Among 10 crystals that contain oxygen, one with a density of 8.0 g/cm³, within 0.2 g/cm³, is sought. The density is calculated for one candidate after another with LAK in VASP. Each candidate is listed below with its mean atomic mass, known in advance.

```
candidate          structure  mean atomic mass (u)
LaScO3                  R-3c                 46.37
CaZnO2              I4_1/amd                 34.36
ScAlGaInO6                R3                 35.25
KPH2SO3                   Cm                 19.02
BaSn2PbO6               Pmm2                 67.79
W3MoO12               P4/mmm                 52.47
LaTi2BiO6             P4/mmm                 53.96
KTaO3       cubic perovskite                 53.61
SrNbO3      cubic perovskite                 45.70
LiNO3                   R-3c                 13.79
```

Earlier results for crystals that contain oxygen indicate that a higher mean atomic mass mostly comes with a higher density, and the candidates are chosen with this in mind. For CaZnO2, taken first, the density is found to be 4.7 g/cm³. As the value is too low, LaTi2BiO6 is calculated next, its mean atomic mass being higher at 53.96 u. The result is 7.0 g/cm³. From a linear estimate through the last two results, the target corresponds to a mean atomic mass of about 62.48 u. The closest remaining candidate is BaSn2PbO6, with 67.79 u, which yields 7.9 g/cm³. This crystal is therefore the one sought, and the search is ended.